Selecting from crystals that contain ruthenium by density of states near the Fermi level

Which of 13 crystals that contain ruthenium has a density of states near the Fermi level of 0.52 states/eV per atom, within 0.05 states/eV per atom? To find out, we calculate the density of states near the Fermi level of one candidate after another with RPBE in VASP. These calculations start from structures that had previously been relaxed with PBE. The following table lists the candidates together with their known mean atomic mass.

```json
[
  {"candidate": "Ag2Pt3Ru5", "structure": "Cmmm", "mean atomic mass (u)": 131},
  {"candidate": "Ru2Mo", "structure": "cubic Laves", "mean atomic mass (u)": 99},
  {"candidate": "SrCaRu2O6", "structure": "I-42m", "mean atomic mass (u)": 43},
  {"candidate": "NiRu", "structure": "P4/mmm", "mean atomic mass (u)": 80},
  {"candidate": "TaRu2", "structure": "cubic Laves", "mean atomic mass (u)": 128},
  {"candidate": "Ag2Ir3Ru5", "structure": "Cmmm", "mean atomic mass (u)": 130},
  {"candidate": "Ni3RuSi4", "structure": "Pm", "mean atomic mass (u)": 49},
  {"candidate": "BaSrRu2O6", "structure": "I-42m", "mean atomic mass (u)": 52},
  {"candidate": "AlRu", "structure": "CsCl type", "mean atomic mass (u)": 64},
  {"candidate": "CoRuMo2Si2", "structure": "Pmmm", "mean atomic mass (u)": 68},
  {"candidate": "Sr2ZrRuO6", "structure": "C2/m", "mean atomic mass (u)": 46},
  {"candidate": "MnRu3", "structure": "Cmmm", "mean atomic mass (u)": 90},
  {"candidate": "GaRu3", "structure": "P6_3/mmc", "mean atomic mass (u)": 93}
]
```

The choice of candidates is guided by earlier results for crystals that contain ruthenium, in which a higher mean atomic mass mostly came with a higher density of states near the Fermi level. Starting with AlRu, we obtain a density of states near the Fermi level of 0.81 states/eV per atom. That is above the target, so we choose Sr2ZrRuO6, whose mean atomic mass of 46 u is lower. It gives 0.28 states/eV per atom. Following a straight line through the last two results, the target should lie near a mean atomic mass of 54 u. The closest remaining candidate, BaSrRu2O6 at 52 u, gives 0.41 states/eV per atom. The search was stopped after three runs. Its rule, together with the values obtained, points to a mean atomic mass somewhere between 52 u and 64 u, and no untried candidate lies there. The closest result was the one for BaSrRu2O6, which gave 0.41 states/eV per atom.